**Determination of the biaxial strain in the (001) plane that gives GaAgTeSe (Cc) the required strain normal to the plane**

The question addressed here is which biaxial strain in the (001) plane gives GaAgTeSe (Cc) a strain normal to the plane of -1.77 %, with a tolerance of 0.30 %. The answer is obtained from PBEsol calculations in VASP 6.6.1. The set of admissible settings is restricted to -2.4, -1.2, +1.2 and +2.4 %.

The search begins at -2.4 %, where the result is 3.34 %. The present value is too high. As a crystal that is stretched in a plane usually gets thinner across it, the appropriate next setting is +1.2 %. The calculation at this setting gives -1.71 %. The deviation from -1.77 % is within the tolerance. The search is therefore complete after two runs.